## Adjusting biaxial strain in the (001) plane to reach a specified in-plane stress in SiGe2SnO8 (Pmmm)

The aim is to find the biaxial strain in the (001) plane at which SiGe2SnO8 (Pmmm) has an in-plane stress of −10.79 GPa, within 1.00 GPa. Each run is a PBE calculation in Quantum ESPRESSO. Calculations are limited to -1.5, -0.75, +0.75 and +1.5 %.

The search begins at +1.5 %, which gives 8.84 GPa. The search moves to +0.75 %, because the value is too high and more stretching needs more tensile stress. At +0.75 % the result is 4.59 GPa. A linear estimate from the last two runs puts the target near −1.96 %. The next run is at −1.5 %, the closest setting available, and gives −10.40 GPa. That meets the target of −10.79 GPa. Search complete.